The question here is which of 15 crystals that contain lanthanum reaches a formation energy of -2.963 eV/atom, within 0.100 eV/atom. Candidates are calculated one after the other with PBEsol, using VASP. For each candidate, the mean nearest-neighbour distance is already known from previous calculations. These values are listed below.

| candidate | mean nearest-neighbour distance (Å) |
|---|---|
| KLaO2 (R-3m) | 2.54 |
| LaGe2 (CdI2 type) | 2.75 |
| LaCeH4 (R-3m) | 2.35 |
| NaLaZrHfO6 (Cm) | 2.13 |
| LaRh2Si2 (I4/mmm) | 2.55 |
| La3Pt3Bi4 (I-43d) | 2.91 |
| LaScO3 (cubic perovskite) | 2.18 |
| CaLaNi2O6 (Fm-3m) | 2.03 |
| LaLuO3 (I4/mcm) | 2.20 |
| LaTiSi2 (Pmn2_1) | 2.61 |
| LaTaO4 (C2/m) | 2.00 |
| La2NiP2Se (P-6m2) | 2.52 |
| La2TiMnO6 (Fm-3m) | 2.07 |
| La2CoP2Se (P-6m2) | 2.54 |
| La2Al3Pb (Pmm2) | 2.82 |

Among crystals that contain lanthanum, earlier results suggest that a larger mean nearest-neighbour distance mostly goes with a higher formation energy. The search uses this to choose the next candidate.

First, LaTaO4 is calculated. Its formation energy is -3.219 eV/atom.

The last result is too low, so a crystal with a larger mean nearest-neighbour distance is next: La2TiMnO6, whose mean nearest-neighbour distance is 2.07 Å. It gives -3.032 eV/atom.

This crystal fits the search, and no further candidates are needed.